At which biaxial strain in the (010) plane does the mean nearest-neighbour distance of TaAlO4 (Pbcn) come to 1.8982 Å, within 0.0010 Å? This is answered with calculations in UPET, using PET-MAD-S 1.6. The available settings are limited to -1, -0.5, 0, +0.5 and +1 %.

The first run is at −0.5 %. It gives 1.8816 Å. The last value was too low. It is known that stretching a crystal usually moves its atoms apart. We therefore try +0.5 %. With this setting the result is 1.8923 Å. A straight line through the last two runs reaches the target at about +1.05 %. The nearest available setting is +1 %. It gives 1.8977 Å. That meets the target of 1.8982 Å. No further runs are needed.